## Crystals that contain tin with a chosen band gap

Using GPAW 26.7.0 with PBE, the band gap is calculated for one of 14 crystals that contain tin after another, until one comes within 0.100 eV of 2.647 eV. Each crystal structure had first been relaxed with r2SCAN, and these calculations build on that.

To guide the choice, the mean atomic mass is known for all candidates:

```
candidate   structure  mean atomic mass (u)
SiGe4Sn3         P3m1                  84.3
HfSi2SnO8        Imm2                  40.1
Si3SnO8          Fmm2                  27.6
SiSn               Cm                  73.4
GeSn             Imm2                  95.7
ZrHfSiSnO8      I-4m2                  45.4
Ge2SnO6          C222                  40.0
SnPbCl2F2        P4mm                  72.5
Ge5Sn3          P-43m                  89.9
TiSn2O6            C2                  42.4
SnPb5S6          C2/m                 112.3
SiGe5Sn2        P-42m                  78.6
Si7Sn              Cm                  39.4
Rb2SnBr6        Fm-3m                  85.5
```

In earlier results for crystals that contain tin, the ones with a higher mean atomic mass mostly had a smaller band gap. This serves as a guide for the search.

Starting with HfSi2SnO8, the calculation gives 3.024 eV. To bring the value down, a crystal with a higher mean atomic mass is needed. ZrHfSiSnO8, with a mean atomic mass of 45.4 u, gives 3.576 eV. ZrHfSiSnO8 breaks the rule of thumb, moving away from the target. So the mean atomic mass is only a rough guide, and the search goes on from here. To bring the value down, a crystal with a higher mean atomic mass is needed. SnPbCl2F2, with a mean atomic mass of 72.5 u, gives 2.576 eV. This meets the target: SnPbCl2F2, with 2.576 eV, found after three runs.